## A target density for K4NaCl5 (I4/m): search over the pressure

The task is set for K4NaCl5 (I4/m). At which pressure does its density come to 2.133 g/cm³, within 0.030 g/cm³? Calculations with PBE in Quantum ESPRESSO 7.5 are used to answer this. No settings other than 0, 2, 4 and 8 GPa can be used for the runs.

The first run is made at 0 GPa. It gives 1.948 g/cm³. The present value is too low. The side to search is set by a known relation: pressure raises the density. Accordingly 4 GPa is used. It yields 2.277 g/cm³.

A straight line through the last two results points to about 2.2 GPa. The closest available setting, 2 GPa, gives 2.134 g/cm³. The result is close enough to 2.133 g/cm³, and the search is complete.